Which biaxial strain in the (0001) plane gives Li2HCl (R-3m) a minimum direct gap of 3.85 eV within 0.01 eV? Calculations with PBEsol in GPAW answer this. Only 0, +1, +2 and +3 % can be used as settings for the runs.

A first calculation at +3 % returns 3.77 eV.

Since the first run, at the extreme setting, came out too low, the search can only move in one direction. +1 % comes next and gives 3.85 eV.

The tolerance is met, and the search concludes.